The aim is a transverse strain of 0.82 % for ZrTa2 (I4/mmm), within 0.10 %, by changing the strain along [001] under uniaxial stress. Each setting was calculated with PBEsol, using VASP. Keep in mind that we can only run the calculations at -3, -1.5, +1.5 and +3 %, so the answer has to be one of those settings.

Starting at −3 %, the value is 1.08 %.

The current result is too high, and a crystal that is stretched in one direction usually shrinks across it. Putting those two together, the next setting to try was +1.5 %. It gave −0.54 %.

With the target somewhere between −3 % and +1.5 %, the obvious next setting is −1.5 %. The result is 0.54 %.

Neither −3 % nor −1.5 % gives a value within the tolerance, although the target of 0.82 % lies between their results and they are adjacent settings. The closest is −3 %, with 1.08 %. A linear estimate places the target at about −2.3 %.